## Determination of the share of Ti replaced by Hf that yields a prescribed band gap in Ba2SrTi3O9 (Cmmm)

At which share of Ti replaced by Hf does the band gap of Ba2SrTi3O9 (Cmmm) come to 2.6 eV, within 0.1 eV? This is determined below with LAK in VASP 6.6.1. The calculations were carried out on structures that had already been relaxed with PBE. The settings considered here are restricted to 0, 33.3, 66.7 and 100 %.

The search is begun at 66.7 %, where 3.0 eV is found. Since the value is too high and the direction of change is not yet known, a second calculation is carried out at 100 %, yielding 4.3 eV.

The last step went in the wrong direction, so 33.3 %, on the other side, is tried next. It gives 2.6 eV. The target is thus reached within the tolerance, and the search was completed after three runs.

For reference, the runs discussed above are collected in the table below in the sequence in which they were carried out.

| share replaced (%) | band gap (eV) |
|---|---|
| 66.7 | 3.0 |
| 100 | 4.3 |
| 33.3 | 2.6 |